This problem asks for the share of Se replaced by S that brings the lattice parameter a of CdSe (wurtzite) to 4.21 Å, within 0.01 Å. Each run is a PBEsol calculation in GPAW. The settings for which runs can be made are limited to 0, 25, 50, 75 and 100 %. Values between or beyond these cannot be calculated.

Starting at 0 %, the calculation gives 4.30 Å.

The first run, at the extreme setting, gave a value that was too high, which leaves only one direction open. The run at 50 % comes next and yields 4.21 Å. The target is thus met within the tolerance, and the search concludes after two runs.